Candidates: 10 films with (110) faces. Wanted: an electron affinity of 2.28 eV, tolerance 0.10 eV. The electron affinity is computed candidate by candidate with HSE06@PBE in GPAW 26.7.0. Relaxation of the structures preceded these runs and used r2SCAN.

Earlier calculations give the band gap for every candidate. These values are listed here.

| candidate | crystal structure | film | band gap (eV) |
|---|---|---|---|
| MgGeP2(110) | I-42d | 6.1 Å | 1.3 |
| Li2SiO3(110) | Cmc2_1 | 14.0 Å | 5.8 |
| LiInO2(110) | I4_1/amd | 6.1 Å | 3.1 |
| CdGeP2(110) | I-42d | 8.1 Å | 1.6 |
| BeS(110) | zinc blende | 20.7 Å | 3.8 |
| CdS(110) | zinc blende | 6.2 Å | 2.6 |
| NaNO2(110) | Imm2 | 6.1 Å | 4.7 |
| SiO2(110) | C222_1 | 8.8 Å | 4.7 |
| RbNaF2(110) | P4/mmm | 5.3 Å | 6.3 |
| Na2Se(110) | antifluorite | 14.5 Å | 2.9 |

The search relies on earlier results for films with (110) faces. In these, the electron affinity is mostly smaller where the band gap is larger. Na2Se(110) is calculated first. It gives 2.41 eV. Too high. So the next pick has a larger band gap. LiInO2(110), with 3.1 eV, gives 3.56 eV. LiInO2(110) went the wrong way. So the band gap alone does not decide the result. The search continues. To bring the value down, we go to a crystal with a larger band gap: NaNO2(110), at 4.7 eV. This gives 2.35 eV. This is the crystal the search was for. The search ends.